# Target density among crystals that contain arsenic

The aim is to find, among 9 crystals that contain arsenic, a crystal whose density is 5.55 g/cm³ within 0.09 g/cm³. Each candidate is calculated in turn with PBEsol in GPAW. For all candidates, the mean atomic mass is known in advance, as listed below.

| candidate | structure | mean atomic mass (u) |
|---|---|---|
| FeSiAs | half-Heusler | 53.0 |
| In2BAs3 | P3m1 | 77.5 |
| Li6SbAs | P4/mmm | 29.8 |
| Al2In2AsP3 | Fmm2 | 56.4 |
| Cs2CuAsBr6 | P4/mmm | 88.4 |
| NaMnAs | P4/nmm | 50.9 |
| GePbAs2 | R3m | 107.4 |
| Ga2CdGeAs4 | I-42m | 78.0 |
| Ga3InSb2As2 | Fmm2 | 89.7 |

The choice of candidates is guided by earlier results for crystals that contain arsenic. In these, the density is mostly higher when the mean atomic mass is higher. Candidate 1 is Al2In2AsP3. Its density is 4.01 g/cm³. Too low a result calls for a higher mean atomic mass. The candidate Ga3InSb2As2, at 89.7 u, gives 5.52 g/cm³. This value is within the tolerance. The search ends with this crystal, after two runs.